Target: a lattice parameter c of 11.109 Å for HgF (I4/mmm), within 0.002 Å. I vary the pressure and calculate with optPBE-vdW, using VASP. My choice is limited to 0, 0.5, 1 and 1.5 GPa.

I start at 0 GPa. It gives 11.086 Å. I started at one end of the available settings and the value was too low. Every remaining setting lies on one side. With 0.5 GPa the value is 11.098 Å.

The last two points, joined by a straight line, put the target near 0.96 GPa. Closest available: 1 GPa. It gives 11.109 Å. That meets the target of 11.109 Å, and I end the search.